We looked among 10 films that contain nitrogen for one whose electron affinity came to 1.128 eV, within 0.100 eV, calculating one candidate after another with PBE0@PBE in GPAW. All crystal structures had been relaxed beforehand using r2SCAN. Previous calculations supplied the starting point, namely the band gap of each candidate, listed here.

| candidate | crystal structure | film | band gap (eV) |
|---|---|---|---|
| CaCN2(11-20) | R-3m | 7.4 Å | 4.725 |
| HfMoN2O2(001) | C2/m | 13.0 Å | 3.155 |
| GaN(110) | zinc blende | 8.0 Å | 3.433 |
| Hf2N2O(001) | C2/c | 9.6 Å | 2.410 |
| AlN(10-10) | P6_3/mmc | 8.6 Å | 3.773 |
| AlGa4InN6(010) | Cm | 4.9 Å | 3.130 |
| Li2CN2(100) | I4/mmm | 7.3 Å | 5.231 |
| Al2GaInN4(100) | I-4 | 11.3 Å | 2.093 |
| H4BrN(110) | P-43m | 8.4 Å | 5.604 |
| HfNbNO3(100) | P2_1 | 9.9 Å | 4.797 |

Earlier results for films that contain nitrogen showed that those with a larger band gap mostly had a smaller electron affinity, and this guided the choice.

The search began with HfNbNO3(100), which gave 3.450 eV. The value was too high, pointing to a larger band gap. The next candidate, H4BrN(110) with 5.604 eV, gave 1.176 eV. With that result, the search had found its crystal after two runs.